# Finding the pressure that gives AlBN2 (P-6m2) a chosen minimum direct gap

We seek the pressure at which AlBN2 (P-6m2) has a minimum direct gap of 3.434 eV, to within 0.020 eV, and determine it with HSE06@PBE calculations in GPAW 26.7.0. The crystal structures had been relaxed beforehand with another method, rVV10. We are restricted to the settings 0, 2, 4 and 6 GPa, since these are the only ones for which calculations can be run.

At 0 GPa, the starting point, the result is 3.865 eV. A value that is too high at the very edge of the range leaves only one side to search. Of the settings on that side, 2 GPa comes next. It gives 3.689 eV. By a linear estimate from the two latest runs the target lies at about 4.9 GPa, so the next run is made at 4 GPa, the nearest setting available. It gives 3.553 eV. A straight line through the last two points meets the target at about 5.7 GPa. The nearest available setting, 6 GPa, yields 3.440 eV. With this result inside the tolerance, the search is complete. It took four runs.

For reference, the runs are gathered below in the sequence in which they were performed.

```
pressure (GPa)  minimum direct gap (eV)
0                                 3.865
2                                 3.689
4                                 3.553
6                                 3.440
```